For AlInP2 (P3m1), we are looking for the share of In replaced by Ga that gives a density of 3.58 g/cm³ within 0.02 g/cm³. Each run is a PBEsol calculation in the unnamed plane-wave code. The available settings are 0, 33.3, 66.7 and 100 %, and nothing in between can be run.

We started at 100 % and got 3.25 g/cm³.

A value that is too low from the very end of the range narrows things down to one side. Our next run therefore used 66.7 %, and it returned 3.42 g/cm³.

Following a straight line through the last two runs, the target should be near 35 %. At 33.3 %, the nearest setting available, we get 3.58 g/cm³.

This meets the target of 3.58 g/cm³ within the tolerance, and the search is finished.